Among 10 crystals that contain iodine, we look for one with an effective hole mass of 0.82 mₑ ± 0.03 mₑ. Candidates are calculated one by one with PBEsol in GPAW. The band gap of each candidate is known from earlier calculations and listed below.

| candidate | band gap (eV) |
|---|---|
| Cu4ICl3 (P-43m) | 0.573 |
| RbCdH2I3O (Cc) | 2.597 |
| Cs2AgBiIBr5 (I4mm) | 0.925 |
| NaAsPI (P4mm) | 0.707 |
| Mg4IBr7 (Cm) | 2.882 |
| CsI (CsCl type) | 3.840 |
| Cs2RbI3 (I4/mmm) | 3.837 |
| K2LuAuI6 (Fm-3m) | 0.718 |
| MgZnAsI (P3m1) | 0.393 |
| Na3I2Br (P-6m2) | 3.122 |

Earlier results for crystals that contain iodine show that those with a larger band gap mostly have a larger effective hole mass. This guides the choice.

1. First candidate: MgZnAsI, with 0.37 mₑ.
2. The value falls short of the target, so the choice moves to a larger band gap. RbCdH2I3O (2.597 eV) gives 0.82 mₑ.

This is the crystal sought, and the search stops here after two runs.